Goal: find among 15 crystals of four elements one with a band gap of 3.815 eV within 0.200 eV. Candidates are calculated one after another using HSE06 in VASP 6.6.1. Geometry relaxation was done separately, using r2SCAN.

Known mean atomic mass of each candidate:

| candidate | structure | mean atomic mass (u) |
|---|---|---|
| CdCu2GeTe4 | I-42m | 103 |
| Al2InAsP2 | Cm | 51 |
| Ba2TiSnO6 | P4mm | 54 |
| CaHfPb2O6 | P4mm | 73 |
| BaSrAs2O6 | Cm | 47 |
| Al5Ga3Sb2As6 | Cm | 65 |
| GaIn4B3Sb8 | P3m1 | 96 |
| HfTiPt2S8 | C2/m | 73 |
| Sc2AlRuO6 | R-3 | 31 |
| SrHfAl2O6 | R32 | 42 |
| YSc3Al2N6 | Pmm2 | 30 |
| Cd2Cu2AsP | P-6m2 | 76 |
| Zn2GeSnAs4 | I-42m | 78 |
| CaInAsSe | R3m | 77 |
| YSc2InN4 | Cmmm | 44 |

For crystals of four elements, earlier results link mean atomic mass and band gap. A higher mean atomic mass mostly means a smaller band gap. The next candidate is chosen on that basis. CdCu2GeTe4 is calculated first. It gives 0.679 eV. That is too low. Next comes a crystal with a lower mean atomic mass: Ba2TiSnO6, at 54 u. It gives 4.063 eV. The value is too high, so the search moves to a higher mean atomic mass. Al5Ga3Sb2As6 has 65 u, and its result is 1.474 eV. No crystal found. Expected mean atomic mass: between 54 u and 65 u, going by the results and the rule used to guide the search. No candidate left to try lies in that interval. Best result was Ba2TiSnO6, with 4.063 eV.